For Li2GeO3 (Cmc2_1), we look for the biaxial strain in the (001) plane at which the volume per atom comes to 10.87 Å³, allowing a deviation of 0.02 Å³. Each run uses rigid-ion Morse in LAMMPS. Calculations are available only at the following settings: -2.4, -1.6, -0.8 and 0 %.

To start, we try 0 %, which gives 10.99 Å³. The value so far is too high. Because stretching a crystal usually gives it more volume, the next setting should lie on the side this indicates, so we try -1.6 %. It gives 10.76 Å³.

From a linear estimate based on the last two results, the target lies near -0.83 %. At -0.8 %, the closest setting, the result is 10.88 Å³. That value lies close enough to the target of 10.87 Å³, and the search stops after three runs.